Which of 12 single layers has an ionisation energy of 6.524 eV, to within 0.200 eV? Each candidate is calculated in turn with HSE06@PBE in GPAW. Before these calculations, the structures had been relaxed using PBEsol.

Earlier calculations give the following band gap for the candidates:

| candidate | band gap (eV) |
|---|---|
| Na2SnH6S6 | 3.830 |
| ZnSiCl6 | 5.362 |
| InI | 2.542 |
| W3MoSe8 | 2.072 |
| Al2PBr | 1.018 |
| Hf2SnO6 | 5.228 |
| Mg2Cd2I5Cl3 | 3.053 |
| In3Te2S | 2.494 |
| Al8Te2Se5S | 2.471 |
| ZrTe2O8 | 4.738 |
| ZnAl2O4 | 3.709 |
| Sb2TeSe2 | 1.137 |

In earlier results for single layers, those with a larger band gap have mostly had a higher ionisation energy. This trend, which holds for single layers, is used to guide the choice.

1. First, In3Te2S is calculated: 6.047 eV.
2. Too low, so InI is chosen next for its larger band gap of 2.542 eV. Its result is 5.023 eV.
3. For InI the result moves away from the target, which shows that the band gap does not decide everything. As the result is too low, the search moves to a larger band gap, choosing Na2SnH6S6 (3.830 eV). This gives 6.450 eV.

This is the crystal being sought, so the search ends here.